Task: among 14 crystals with the half-Heusler structure, find one with a maximum zone-centre phonon frequency without LO shift of 337.78 cm⁻¹, within 9.00 cm⁻¹. The maximum zone-centre phonon frequency without LO shift is calculated one candidate at a time with PBEsol in the unnamed plane-wave code. Below, the bulk modulus of each candidate, taken from earlier calculations.

\begin{tabular}{lr}
\hline
candidate & bulk modulus (GPa) \\
\hline
InCuSn & 72.75 \\
PtIrSi & 259.76 \\
ThPtSn & 120.42 \\
PdRuGe & 193.67 \\
VNiSi & 184.57 \\
LaNiBi & 81.06 \\
TaNiSi & 202.83 \\
AlCuRh & 152.22 \\
ThPdSn & 109.23 \\
ThNiSn & 109.60 \\
HfNF & 224.81 \\
ZnGaAu & 96.88 \\
InNiSb & 96.16 \\
CaCuBi & 54.80 \\
\hline
\end{tabular}

In earlier results on crystals with the half-Heusler structure, bulk moduli and maximum zone-centre phonon frequencies without LO shift mostly rise together: a higher bulk modulus, a higher maximum zone-centre phonon frequency without LO shift. That guides the choice. CaCuBi comes first, with a maximum zone-centre phonon frequency without LO shift of 193.19 cm⁻¹. Below target, so ThPtSn is chosen for its higher bulk modulus of 120.42 GPa. It yields 143.34 cm⁻¹. The result for ThPtSn moved away from the target, against the rule of thumb. Bulk modulus is not all that counts. To bring the value up, the next candidate has a higher bulk modulus: HfNF (224.81 GPa). It returns 539.64 cm⁻¹. Joining the last two results by a straight line points to a bulk modulus of roughly 171.64 GPa. VNiSi lies nearest with 184.57 GPa and yields 337.18 cm⁻¹. The search ends here, after four runs. This crystal is the one sought.